The ionisation energy across films with (11-20) faces and the search for a target value

The question: which of 10 films with (11-20) faces has an ionisation energy of 3.676 eV, within 0.080 eV? The ionisation energy is calculated with RPBE in Quantum ESPRESSO, one candidate at a time. The geometries come from an earlier relaxation with PBE.

The band gap of every candidate is known from earlier calculations. Here they are.

| candidate | crystal structure | film | band gap (eV) |
|---|---|---|---|
| Si3C(11-20) | P3m1 | 6.8 Å | 0.223 |
| InBP2(11-20) | R3m | 7.4 Å | 0.638 |
| GeTe(11-20) | – | 13 Å, Ge at the surface | 0.694 |
| Ge2SnTe3(11-20) | – | 13 Å, Sn at the surface | 0.239 |
| CdS(11-20) | wurtzite | 10.5 Å | 1.827 |
| Al5As3P2(11-20) | R3m | 8.0 Å | 1.282 |
| Ge2PbTe3(11-20) | – | 13 Å, Pb at the surface | 0.557 |
| CdHgS2(11-20) | P3m1 | 6.3 Å | 1.650 |
| HfSiC2(11-20) | R3m | 8.3 Å | 0.774 |
| Mg2PCl(11-20) | P3m1 | 11.9 Å | 1.717 |

Among films with (11-20) faces, a larger band gap mostly goes with a higher ionisation energy. Earlier results show this. It guides which candidate to try next.

We calculate Mg2PCl(11-20) first. Its ionisation energy is 4.930 eV.

Too high. The next choice is HfSiC2(11-20), whose band gap is smaller, at 0.774 eV. Its result is 3.631 eV.

That crystal meets the target of 3.676 eV. The search ends after two runs.